To find which of 10 crystals of space group C2/m that contain oxygen reaches a density of 6.08 g/cm³ within 0.20 g/cm³, we ran LDA calculations in the unnamed plane-wave code, one candidate at a time.

We used the known mean atomic mass of the candidates, listed here.

| candidate | mean atomic mass (u) |
|---|---|
| LaYO3 | 55.16 |
| LiCrO2 | 22.73 |
| CrPdO2 | 47.60 |
| Ga2O3 | 37.49 |
| Li2TaSbO6 | 41.26 |
| CrAuO2 | 70.24 |
| Zn3CdO4 | 46.57 |
| Zn3CuO4 | 40.46 |
| Zn3SnO4 | 47.36 |
| HfSnPb2O6 | 80.76 |

For crystals of space group C2/m that contain oxygen, earlier results indicated that the density is mostly higher where the mean atomic mass is higher. The choice was guided by this.

For CrAuO2, the first candidate, the result was 10.48 g/cm³.

Since the result was too high, we chose LiCrO2, with a lower mean atomic mass (22.73 u). Its result was 4.68 g/cm³.

The last two results, on a straight line, pointed to a mean atomic mass of about 34.20 u. Among those left, Ga2O3 (37.49 u) was nearest. Its result was 6.09 g/cm³.

This crystal met 6.08 g/cm³, which ended the search after three runs.